Which of 12 crystals that contain oxygen has a density of 4.771 g/cm³, within 0.100 g/cm³? The density is calculated with PBE in the unnamed code, one candidate at a time. The table lists the known mean atomic mass of each candidate.

```
candidate,structure,mean atomic mass (u)
Ca4BiPO,I4mm,59.47
Ba4ZrTiSn2O12,I4/mmm,55.89
MoTeO6,I4/m,39.94
AlPO4,P3_121,20.33
Sr2InCu3O7,Pmmm,45.59
In3Ag5O4,P2,78.98
AlGaO3,cubic perovskite,28.94
YGaO3,R3c,41.33
Zr3WO8,P1,48.79
NbSiO4,Cmmm,30.83
Y2TaSbO8,Cm,50.71
VWO4,P-42_1m,49.80
```

Earlier results for crystals that contain oxygen show that a higher mean atomic mass mostly goes with a higher density. This guides the choice.

First calculated is AlPO4: 2.456 g/cm³.

This is too low, so the next candidate has a higher mean atomic mass: Zr3WO8, at 48.79 u. It gives 6.962 g/cm³.

Linear estimate: a mean atomic mass of about 34.95 u. Nearest remaining candidate: NbSiO4, at 30.83 u, giving 5.181 g/cm³.

Drawing a straight line through the two latest points gives a mean atomic mass near 26.70 u, so AlGaO3 (28.94 u) is next. It gives 4.836 g/cm³.

This crystal is the one sought, and the search ends.